Matching a wanted minimum direct gap within crystals of two elements

One candidate at a time, LDA calculations in VASP give the minimum direct gap of 10 crystals of two elements, until one reaches 1.155 eV within 0.200 eV. The table lists the formation energy of every candidate, taken from earlier calculations.

<table>
<tr><th>candidate</th><th>structure</th><th>formation energy (eV/atom)</th></tr>
<tr><td>HfO2</td><td>fluorite</td><td>−3.9626</td></tr>
<tr><td>WSe2</td><td>P6_3mc</td><td>−0.5923</td></tr>
<tr><td>Si5Sn</td><td>Imm2</td><td>0.0640</td></tr>
<tr><td>Si5Ge</td><td>C2/m</td><td>0.0144</td></tr>
<tr><td>Si3N4</td><td>P6_3/m</td><td>−1.4669</td></tr>
<tr><td>HfO2</td><td>P4_2/nmc</td><td>−3.9806</td></tr>
<tr><td>SiGe</td><td>Imm2</td><td>0.0184</td></tr>
<tr><td>GaP</td><td>R-3m</td><td>−0.2895</td></tr>
<tr><td>SnC</td><td>wurtzite</td><td>0.7732</td></tr>
<tr><td>Li3Sb</td><td>P6_3/mmc</td><td>−0.6850</td></tr>
</table>

Previous work on crystals of two elements shows that their formation energies and minimum direct gaps mostly move in opposite directions, which guides the selection.

We begin with HfO2 (P4_2/nmc). Its minimum direct gap comes out as 4.628 eV. To lower the result, we choose GaP, whose formation energy of −0.2895 eV/atom is higher. The calculation gives 1.163 eV. The search stops here, since this crystal meets the requirement. It took two runs.